### The biaxial strain in the (001) plane at which ZrHfGe2O8 (I-4) reaches a given band gap

Goal: the biaxial strain in the (001) plane where ZrHfGe2O8 (I-4)'s band gap comes to 3.63 eV, within 0.01 eV. Calculations are done with PBE in GPAW. Runs are possible only at -0.8, 0, +0.8 and +1.6 %.

Start at 0 %. The result is 3.83 eV. The result is too high. To find which way to go, the next run is at −0.8 %. It gives 3.91 eV. Draw a straight line through the last two results. It meets the target near +2.00 %. So the next run is at +1.6 %, which gives 3.63 eV. The value lies within the tolerance, so we stop.